This search finds the biaxial strain in the (001) plane that brings the density of Cr3Rh (Pm-3n) to 8.98 g/cm³, with a tolerance of 0.01 g/cm³. All runs were done with r2SCAN+SOC in the unnamed plane-wave code. Keep in mind that the calculations are available at -1, -0.5, 0, +0.5 and +1 % and at no other settings.

A first calculation at 0 % returns 8.87 g/cm³. The current value is too low, and stretching a crystal usually lowers its density. This points to -1 % as the next setting. The run gives 8.99 g/cm³. That result is close enough to the target, and the search ends. An interpolation between the runs places an exact 8.98 g/cm³ at about -0.917 %.